This memo covers a search through 12 crystals of space group P-3m1 for a maximum atomic spin moment of 2.893 μB, with a tolerance of 0.100 μB. I run PBE calculations in Quantum ESPRESSO on one candidate at a time.

From earlier calculations I already have the volume per atom of every candidate. They are listed here.

| candidate | volume per atom (Å³) |
|---|---|
| Ni2Pd | 12.64 |
| MnFeTe2 | 20.04 |
| K2LiFeF6 | 14.97 |
| Cs2MnAuCl6 | 30.28 |
| AlFe2Co3 | 11.60 |
| FePt2 | 14.66 |
| Rb2LiFeF6 | 16.41 |
| Cs2LiFeF6 | 18.29 |
| CrWN2 | 9.25 |
| Na2LiFeF6 | 13.37 |
| CoCu | 11.39 |
| K2MnAuCl6 | 27.47 |

I picked the candidate using earlier results for crystals of space group P-3m1, where the maximum atomic spin moment is mostly larger when the volume per atom is larger. The first candidate is MnFeTe2, with a maximum atomic spin moment of 3.621 μB. The value lies above the target, which points to a smaller volume per atom. The next candidate is Rb2LiFeF6, with 16.41 Å³, and it yields 3.902 μB. The result for Rb2LiFeF6 moved away from the target, against the rule of thumb, so volume per atom is not the only factor. I continue the search. Since the result is above the target, I picked a crystal with a smaller volume per atom: AlFe2Co3, at 11.60 Å³. It gives 2.826 μB. This crystal meets the criterion, so I stopped after three runs.